The question now is at which shear strain ε_xy the energy above the undeformed crystal of ScAl3 (Cu3Au type) reaches 0.8 meV/atom, to within 0.2 meV/atom. I answer it with PBE calculations in the unnamed plane-wave code. Runs are possible at +0.33, +0.67, +1, +1.33, +1.67 and +2 %, and at no other settings.

I begin at +1.67 %, which gives 4.2 meV/atom. So far the result is too high, and I know that the energy rises as the crystal is deformed further. That points me to +1 %. It gives 1.5 meV/atom. The value moved towards the target without reaching it, so I go further, to +0.33 %. It gives 0.2 meV/atom. Since the results at +0.33 % and +1 % bracket the target, the next run is at +0.67 %, between them. This gives 0.7 meV/atom. That is within the tolerance, so I stop here.